Target: a density of states near the Fermi level of 1.08 states/eV per atom, within 0.03 states/eV per atom, among 10 crystals of space group P4/mmm that contain rhodium. Candidates are computed in turn with PBE in VASP. The table lists the mean nearest-neighbour distance of each candidate, as known from earlier calculations.

```
candidate	mean nearest-neighbour distance (Å)
TiRh	2.7010
RhIr	2.7188
Al3Co2Rh	2.5004
Ga2RhRu	2.6232
Ca2VRhO6	2.0524
AgRh3	2.6837
Fe2PdRh	2.6431
Ti2Al2RhRu3	2.5995
Rh6SiGe	2.6717
Al4CuRh	2.5446
```

Earlier results for crystals of space group P4/mmm that contain rhodium show that a larger mean nearest-neighbour distance mostly goes with a higher density of states near the Fermi level, which guides the choice.

1. The search starts with Ca2VRhO6, which gives 0.45 states/eV per atom.
2. Since the result falls short of the target, the next candidate is chosen with a larger mean nearest-neighbour distance. This is Al3Co2Rh, with a mean nearest-neighbour distance of 2.5004 Å, and its calculation yields 0.39 states/eV per atom.
3. The result for Al3Co2Rh moved away from the target, against the rule of thumb, so mean nearest-neighbour distance is not all that counts. The search goes on. To go up, the next choice is RhIr, whose mean nearest-neighbour distance of 2.7188 Å is larger. It gives 1.19 states/eV per atom.
4. The linear estimate from the last two results is a mean nearest-neighbour distance of about 2.6888 Å. The closest remaining candidate is AgRh3, at 2.6837 Å: 1.09 states/eV per atom.

This crystal fits the target, so the search stops here.